Here the task is to find the strain along [0001] under uniaxial stress that brings the volume per atom of Co3Ni3Pt (R3m) to 11.834 Å³, with a tolerance of 0.010 Å³. The runs are done with PET-OMat-S in UPET. My calculations are limited to the following settings: -2, -1, 0, +1 and +2 %.

At 0 % I obtain 11.760 Å³.

The value so far is too low. Since stretching a crystal usually gives it more volume, I move to +1 %, which gives 11.829 Å³.

That meets the target 11.834 Å³ within the tolerance, and I stop.